The goal is a maximum zone-centre phonon frequency without LO shift of 737.4 cm⁻¹, within 6.0 cm⁻¹, found among 11 crystals of space group P4/mmm that contain oxygen. The maximum zone-centre phonon frequency without LO shift of each candidate is calculated in turn with PBEsol in VASP 6.6.1. Earlier calculations give the mean nearest-neighbour distance for each candidate:

```
candidate  mean nearest-neighbour distance (Å)
LaScAl2O6                               1.9820
Sr2ZrTiO6                               2.1434
NaLaHf2O6                               2.1879
CaHfAl2O6                               1.9603
Ca2ScTaO6                               2.1017
Sr2InSbO6                               2.1497
Ba2TiPbO6                               2.1824
SrZrTeO2                                2.4528
Lu2ScAlO6                               2.0114
Y2ScAlO6                                2.0285
Ca2ZrHfO6                               2.2035
```

For crystals of space group P4/mmm that contain oxygen, the mean nearest-neighbour distance and the maximum zone-centre phonon frequency without LO shift have mostly moved in opposite directions in earlier results. So we pick candidates with that in mind.

First up is SrZrTeO2, with a maximum zone-centre phonon frequency without LO shift of 327.1 cm⁻¹. The last result sits below the target. Next comes Ca2ScTaO6, with its smaller mean nearest-neighbour distance of 2.1017 Å, and it gives 827.9 cm⁻¹. The linear estimate is a mean nearest-neighbour distance of about 2.1651 Å. Sr2InSbO6, whose mean nearest-neighbour distance is 2.1497 Å, comes nearest and gives 738.5 cm⁻¹. Found it after three runs. The search ends.